### Which of the crystals that contain hafnium has the wanted longitudinal speed of sound

This entry records a search among 13 crystals that contain hafnium for a longitudinal speed of sound of 6.298 km/s, within 0.100 km/s. I run PET-OMAD-S in UPET 0.3.1 for one candidate at a time.

For each candidate the table gives the known mean atomic mass.

```
candidate   structure  mean atomic mass (u)
Hf4Ta2CN5       P-3m1                    96
Hf3Ti2Si3    P6_3/mcm                    89
Zr3HfC3N          R3m                    63
HfCu4S4         I-42m                    62
HfGeO4         I4_1md                    53
Zr2Hf2TiN5       I4mm                    66
ZrHf2MoN4       P-6m2                    75
HfSiSe         P4/nmm                    95
ZrHf3Si4           Pm                    92
Hf2AlRu3        P-3m1                   115
HfNbC2       I4_1/amd                    74
HfNbSiGe         Pmm2                    93
HfTi2B6          R-3m                    38
```

In earlier results for crystals that contain hafnium, the mean atomic mass and the longitudinal speed of sound mostly move in opposite directions, with a higher mean atomic mass usually meaning a lower longitudinal speed of sound. This guides my choice.

For Hf3Ti2Si3, the first candidate, I get 5.120 km/s. Too low, so I move to a lower mean atomic mass and pick Zr2Hf2TiN5 (66 u). The result is 6.704 km/s. The last two results define a straight line that reaches the target at a mean atomic mass of about 72 u. Of the candidates not yet calculated, HfNbC2 (74 u) is closest, and its result is 6.587 km/s. That is too high, so I take a crystal with a higher mean atomic mass: ZrHf2MoN4, with 75 u. It gives 6.240 km/s. That matches the target of 6.298 km/s, so the search ends here after four runs.